In this section I look for the uniaxial strain along z that brings the pressure of ZnS (zinc blende) to 2.35 GPa, within 0.20 GPa, with calculations done in the unnamed code at the LDA level. Only the settings -3, -2.5, -2, -1.5, -1, -0.5, +1, +1.5, +2 and +3 % were available for the runs.

I started with a run at −1 %, which gives 0.88 GPa.
Physics gives a clear hint here: stretching a crystal lowers the pressure in it. With the value too low, the next setting to try was −1.5 %, and it produced 1.34 GPa.
A linear estimate from the last two runs puts the target near −2.60 %, so I chose the nearest available setting, −2.5 %, where the result is 2.29 GPa.
As this falls within the allowed deviation from 2.35 GPa, the search stopped here, having taken three runs in total.